Tuning the density of TiAl2Ag (P4/mmm) through the pressure

We want to know the pressure for which the density of TiAl2Ag (P4/mmm) comes to 5.59 g/cm³ within 0.01 g/cm³. Calculations with PBE, carried out in SIESTA, will tell us. The set of possible settings is fixed: runs can be made at 0, 1.5, 3, 4.5 and 6 GPa, but not at any other value.

A first run at 4.5 GPa gives a value of 5.53 g/cm³. Our current result is too low, and we know that pressure raises the density. This tells us which side of the range to search, and the next run, with 6 GPa, gives 5.59 g/cm³. Since the value now falls within the tolerance, no further runs are needed, and the search finishes after two runs.